For CoNiSiGe (Pmm2), we look for the biaxial strain in the (010) plane that brings the density of states near the Fermi level to 0.52 states/eV per atom, within 0.01 states/eV per atom. Each run uses WC in SIESTA. We take the crystal structures as relaxed beforehand with PBEsol, and compute everything here on top of them. The settings we can actually compute are -2.4, -1.2, 0, +1.2 and +2.4 %, and that is the full list.

Running first at +1.2 %, we get 0.56 states/eV per atom. That lands above the target. To see which way to go, we run a second time at -1.2 % and get 0.52 states/eV per atom. This one lands close enough to 0.52 states/eV per atom, inside the tolerance, and the search ends.